Using GPAW at the PBEsol level, we searched for the biaxial strain in the (0001) plane giving GaAlAs2 (P3m1) a strain normal to the plane of 0.7 %, within 0.1 %. We can carry out calculations at -1.5, -0.75, +0.75 and +1.5 %, and at no other settings.

The run at -0.75 % comes out at 0.4 %. The current value is too low. As a crystal that is stretched in a plane usually gets thinner across it, -1.5 % is the sensible next step, and it gives 0.7 %. Close enough to 0.7 %, so the search is complete.